### The in-plane stress of Ba2HfTiO6 (P4mm) and the biaxial strain in the (001) plane needed to hit the target

To see where the in-plane stress of Ba2HfTiO6 (P4mm) comes to -9.917 GPa within 0.900 GPa, I varied the biaxial strain in the (001) plane and calculated each case with PET-OMat-S in UPET 0.3.1. Of all the settings, only -3, -1.5, +1.5 and +3 % are open to me for runs.

I began with -1.5 %, which gave -4.929 GPa. The last result was too high, and since more stretching needs more tensile stress, -3 % was the sensible next setting. That run gave -9.828 GPa. This is close enough to -9.917 GPa, and the search ended with that run.